## Share of Se replaced by S as a control on the density of Pb2TeSe (P4/mmm)

We sought the share of Se replaced by S at which the density of Pb2TeSe (P4/mmm) reached 8.072 g/cm³ to within 0.020 g/cm³, using PBEsol calculations in the unnamed code. The search was limited to the settings for which runs were possible, namely 0, 25, 50, 75 and 100 %.

The search began at 0 %, with a result of 8.307 g/cm³.

Because the first run, at an extreme setting, already gave a value that was too high, the search could only move in one direction. 25 % came next and gave 8.230 g/cm³.

Following a straight line through the previous two runs to about 76 %, we ran at the nearest setting, 75 %, and obtained 8.066 g/cm³.

This met the target of 8.072 g/cm³ within the tolerance after three runs in total.